Which of these 12 crystals that contain lithium has a volume per atom of 13.30 Å³, within 0.40 Å³? We find out by calculating one candidate after another with LDA in SIESTA.

The mean atomic mass is known for all candidates. Here it is:

<table>
<tr><th>candidate</th><th>mean atomic mass (u)</th></tr>
<tr><td>Li3ZnPt3Sn (Pmm2)</td><td>99</td></tr>
<tr><td>LiSnPb (P6_3/mmc)</td><td>111</td></tr>
<tr><td>Li3BrCl2 (I4/mmm)</td><td>29</td></tr>
<tr><td>LiNbO3 (C2/m)</td><td>30</td></tr>
<tr><td>LiZr4CuSb6 (I-42m)</td><td>97</td></tr>
<tr><td>LiTaO3 (Cmcm)</td><td>47</td></tr>
<tr><td>Li3PtSn4 (P2/m)</td><td>86</td></tr>
<tr><td>Li8VO6 (R-3)</td><td>13</td></tr>
<tr><td>LiNbO3 (P4mm)</td><td>30</td></tr>
<tr><td>LiSn2B4 (Amm2)</td><td>41</td></tr>
<tr><td>LiInO2 (I4_1/amd)</td><td>38</td></tr>
<tr><td>LiZnAuSn (F-43m)</td><td>97</td></tr>
</table>

For crystals that contain lithium, earlier results point one way: a higher mean atomic mass mostly comes with a larger volume per atom. The choice of candidate follows this.

First candidate: LiZnAuSn. Its volume per atom comes out at 16.47 Å³.

The result is above the target, so we move to a lower mean atomic mass. Li3PtSn4 has 86 u and gives 20.45 Å³.

That is further off, although the mean atomic mass of Li3PtSn4 pointed the other way. So the mean atomic mass is only a guide. The search continues. Since that is too high, we pick a crystal with a lower mean atomic mass, namely LiInO2 at 38 u. It gives 10.69 Å³.

A straight line through the last two results puts the target at a mean atomic mass of about 51 u. Of the candidates left, LiTaO3 comes nearest, at 47 u, and gives 13.34 Å³.

This is the crystal that was sought, with a value matching 13.30 Å³.